Which strain along [010] under uniaxial stress gives Ta2Nb4AsP5 (Cm) a density of 8.272 g/cm³, within 0.006 g/cm³? To find out, we calculate the density with r2SCAN in VASP at several settings. The choice is restricted to -2, -1, 0, +1 and +2 %, since these are the only settings at which a run can be made.

Our first calculation is made at 0 %. It gives 8.262 g/cm³.

So far the value is too low. Physics gives a clear hint here: stretching a crystal usually lowers its density. Following that hint, we move to -2 % and obtain 8.321 g/cm³.

With the target between the values at -2 % and 0 %, the next setting is -1 %. There we find 8.290 g/cm³.

Between -1 % and 0 % the result passes 8.272 g/cm³, but there is no setting in between to try, and neither end lies close enough. We report 0 % as the closest, with 8.262 g/cm³. A linear estimate places the target near -0.4 %.